Goal: a band gap of 0.514 eV for Sb2S3 (R-3m), within 0.004 eV, by varying the biaxial strain in the (0001) plane. All runs use HSE06 in PySCF. All calculations use structures relaxed earlier with PBE+D3(BJ). Runs are possible only at -0.75, 0, +0.75 and +1.5 %.

At 0 %, the first calculation gives 0.569 eV. To find the direction from a result that is too high, a second run is made at +1.5 %, giving 0.512 eV. This meets the target 0.514 eV within the tolerance. The search ends here, after two runs.